At which biaxial strain in the (0001) plane does TaN (WC type) attain a density of 15.511 g/cm³ (tolerance 0.040 g/cm³)? This is addressed with PBE calculations performed in CP2K. Calculations are available only at the following settings: -3, -2, -1 and 0 %.

The first setting, 0 %, yields 14.986 g/cm³. The current value is too low. Since stretching a crystal usually lowers its density, the next run uses -1 % and gives 15.239 g/cm³. A straight line through the last two runs reaches the target at about -2.1 %. The nearest available setting, -2 %, gives 15.496 g/cm³. With this result inside the tolerance, the search concludes after three runs.